# Finding the biaxial strain in the (110) plane that gives HfO2 (P4_2/nmc) a target band gap

At which biaxial strain in the (110) plane does the band gap of HfO2 (P4_2/nmc) reach 4.662 eV, within 0.009 eV? I answer this with PW91 calculations in PySCF 2.15.1. I used structures that had been relaxed beforehand with PBE. Only the settings -3, -2, -1 and 0 % can be calculated here.

At -3 %, the first result is 4.460 eV. The first run uses the setting at one end of the range and gives a value that is too low. Only settings on one side remain, so -2 % comes next. It gives 4.586 eV. The last two runs, joined by a straight line, point to about -1.4 %. I take -1 % as the nearest setting and obtain 4.659 eV. This is within the tolerance, so I stopped after three runs.